# Screening zinc-doped crystals for a chosen substitution energy

In this section I try to find which of 9 zinc-doped crystals has a substitution energy of 4.1 eV to within 0.2 eV, calculating the substitution energy of one candidate after another with PET-OMat-S in UPET 0.3.1.

The table below gives the change in volume per atom for each candidate, taken from earlier calculations.

| candidate | crystal structure | defect | change in volume (%) |
|---|---|---|---|
| Al3Ni2 | P-3m1 | Zn-doped, cell of 30 atoms | 0.00 |
| MgCdSn2O6 | R3 | Zn-doped, cell of 40 atoms | -1.34 |
| Th2Ga | I4/mcm | Zn-doped, cell of 24 atoms | -0.43 |
| Li2Ta2PbO7 | I4/mmm | Zn-doped, cell of 24 atoms | 1.01 |
| GaP | I-4m2 | Zn-doped, +2.4% biaxial strain in the (001) plane, cell of 32 atoms | -0.11 |
| Si3N4 | P31c | Zn-doped, cell of 28 atoms | 2.67 |
| Ba2In2O5 | Ima2 | Zn-doped, cell of 36 atoms | -0.87 |
| MnPd | CsCl type | Zn-doped, cell of 32 atoms | -0.46 |
| Pt | fcc | Zn-doped, cell of 27 atoms | -0.46 |

For zinc-doped crystals, earlier results indicate that a larger change in volume per atom usually goes together with a higher substitution energy. This helped in deciding which candidate to try.

1. The search begins with Zn-doped Pt, for which the calculation gives -1.5 eV.
2. Because the last result is too low, Zn-doped Si3N4 was taken next, as its change in volume per atom of 2.67 % is larger, and the calculation gives 6.1 eV.
3. The result is too high, which points to a smaller change in volume per atom. The next candidate is therefore Zn-doped Li2Ta2PbO7, with a change in volume per atom of 1.01 %, and it gives 2.7 eV.

Over three runs, no crystal with the desired properties turned up. According to the guiding rule and the values computed along the way, the change in volume per atom of the wanted crystal ought to lie between 1.01 % and 2.67 %, but none of the remaining candidates does. The nearest value we reached was Zn-doped Li2Ta2PbO7's, at 2.7 eV.